It is asked at which share of In replaced by Pd the lattice parameter a of In2Au (antifluorite) reaches 6.548 Å, within 0.020 Å. The question is answered by calculations with PBEsol in the unnamed plane-wave code. The settings open to calculation are restricted to 0, 12.5, 50, 87.5 and 100 %.

At 100 %, the first run yields 6.060 Å.

A value that is too low was obtained in the first run, which used the end point of the range of settings. The remaining settings all lie on one side of it, and 50 % is taken next. It gives 6.248 Å.

The last step went in the right direction but not far enough, so the next run is made at 0 %. It gives 6.542 Å.

Since this falls within the tolerance, the search is complete, three runs having been made.